**Search for a target maximum zone-centre phonon frequency without LO shift among crystals of space group R-3m**

This section searches 15 crystals of space group R-3m for a maximum zone-centre phonon frequency without LO shift of 316.8 cm⁻¹, with a tolerance of 20.0 cm⁻¹. The maximum zone-centre phonon frequency without LO shift of each candidate is computed in turn with MACE at the MACE-MPA-0 level. The following table gives the bulk modulus of every candidate. These values come from earlier calculations.

| candidate | bulk modulus (GPa) |
|---|---|
| In2TeS | 33 |
| TiCrC2 | 276 |
| Nb2NiRuSi2 | 131 |
| CaZrSb2 | 51 |
| ZrVH4 | 143 |
| Ga2TeS | 62 |
| NiAg | 123 |
| Co3AgW2 | 235 |
| Al2FeCo4Mo | 229 |
| Y4GaAgHg2 | 62 |
| HfGeO4 | 219 |
| Zr2Hf3N5 | 263 |
| Zr3HfS8 | 84 |
| HfCrC2 | 268 |
| V4MoN5 | 271 |

Among crystals of space group R-3m, a higher bulk modulus has mostly gone together with a higher maximum zone-centre phonon frequency without LO shift in earlier results, and the choice was made accordingly.

Co3AgW2 is calculated first. Its maximum zone-centre phonon frequency without LO shift is 377.8 cm⁻¹.

Because the result is too high, HfGeO4 is calculated next, as its bulk modulus of 219 GPa is lower. It gives 573.5 cm⁻¹.

The value for HfGeO4 is further from the target than expected from its bulk modulus, which shows that bulk modulus is not all that counts. Because the result is too high, ZrVH4 is calculated next, as its bulk modulus of 143 GPa is lower. It gives 1320.2 cm⁻¹.

This result for ZrVH4 does not follow the rule of thumb, as it is further from the target. Other factors besides bulk modulus must matter. Since the value is too high, the next candidate should have a lower bulk modulus. CaZrSb2 (51 GPa) is chosen and gives 184.5 cm⁻¹.

The value is below the target, and Zr3HfS8, with a higher bulk modulus of 84 GPa, is tried next. It gives 327.5 cm⁻¹.

This crystal is therefore the one that was looked for.